## Selecting from phosphorus-doped crystals that contain nitrogen by change in volume per atom

Target: change in volume per atom of 2.8 % ± 0.1 % among 13 phosphorus-doped crystals that contain nitrogen. Candidates are calculated one by one with LDA in VASP 6.6.1.

The candidates and their distances to the site's neighbours, as found in earlier calculations, are as follows.

| candidate | crystal structure | defect | mean distance to neighbours (Å) |
|---|---|---|---|
| Hf3CN2 | P-3m1 | P-doped, cell of 24 atoms | 2.403 |
| TaNbN2 | Pmm2 | P-doped, cell of 32 atoms | 2.333 |
| TaNbCN | R3m | P-doped, cell of 28 atoms | 2.411 |
| Ti2CN | R-3m | P-doped, cell of 28 atoms | 2.289 |
| HfWN | P31m | P-doped, cell of 27 atoms | 2.529 |
| GaInN2 | P3m1 | P-doped, cell of 36 atoms | 2.332 |
| AlB5N6 | Cm | P-doped, cell of 48 atoms | 1.833 |
| TaNb2CN2 | C2 | P-doped, +2.4% biaxial strain in the (100) plane, cell of 24 atoms | 2.359 |
| ZrHfN2 | P-6m2 | P-doped, cell of 36 atoms | 2.397 |
| BN | wurtzite | P-doped, cell of 36 atoms | 1.781 |
| NbW2C2N | P3m1 | P-doped, cell of 24 atoms | 2.320 |
| Ti2Nb2CN3 | I4/mmm | P-doped, cell of 32 atoms | 2.343 |
| GaIn5As3N3 | P31m | P-doped, cell of 36 atoms | 2.431 |

In earlier results for phosphorus-doped crystals that contain nitrogen, distance to the site's neighbours and change in volume per atom mostly move in opposite directions: a larger distance to the site's neighbours goes with a smaller change in volume per atom. The next candidate is chosen on that basis.

First candidate: P-doped BN, change in volume per atom 5.0 %. To bring the value down, P-doped Ti2CN is chosen for its larger distance to the site's neighbours (2.289 Å). Result: 3.7 %. Above target. Next is P-doped GaIn5As3N3, with a larger distance to the site's neighbours of 2.431 Å: −0.6 %. A linear estimate puts the target at a distance to the site's neighbours of about 2.319 Å. P-doped NbW2C2N comes nearest with 2.320 Å and yields 3.8 %. From the last two results on a straight line, the target lies at about 2.345 Å in distance to the site's neighbours. The run on P-doped Ti2Nb2CN3 (2.343 Å) gives 3.3 %. The result is too high. Moving to a larger distance to the site's neighbours, P-doped TaNbCN at 2.411 Å gives 2.9 %. This crystal meets the target within the tolerance. The search stops here.